### Protocol: setting the mean nearest-neighbour distance of TiPtTe3S (single layer) through the biaxial strain in its plane

Target: a mean nearest-neighbour distance of 2.5279 Å for TiPtTe3S (single layer), within 0.0005 Å, reached by adjusting the biaxial strain in its plane. Method: PBEsol, in GPAW 26.7.0. Within this protocol, a run can be made at each of -1.5, -0.75, 0, +0.75 and +1.5 %, and at no setting outside this list.

Run 1 is made at 0 %. It gives 2.5305 Å.

The present result is too high, and stretching a crystal usually moves its atoms apart. This points to -1.5 % as the next setting. There the value comes out at 2.5255 Å.

A straight line through the last two runs reaches the target at about -0.78 %. The nearest available setting is -0.75 %, which gives 2.5279 Å.

This value satisfies the tolerance, so the protocol stops at this point.